# Step by step: choosing the share of S replaced by Se for a wanted band gap in HfSnS4 (P3m1)

Using PBE+D3(BJ) in VASP, we will search for the share of S replaced by Se at which the band gap of HfSnS4 (P3m1) comes to 1.059 eV, allowing a deviation of 0.030 eV. In this tutorial, the only settings we can run are 0, 37.5, 50, 87.5 and 100 %.

To begin, a run at 100 % yields 0.451 eV. Because we started at an extreme setting and the result was too low, there is only one direction left to go. Next comes 87.5 %, which gives 0.545 eV. From the last two runs, a linear estimate puts the target at roughly 19 %. We take 37.5 %, the nearest available setting, and obtain 0.769 eV. Since the last step helped but did not go far enough, we continue to 0 %, which yields 1.070 eV. That is within the tolerance of the target, so the search is finished.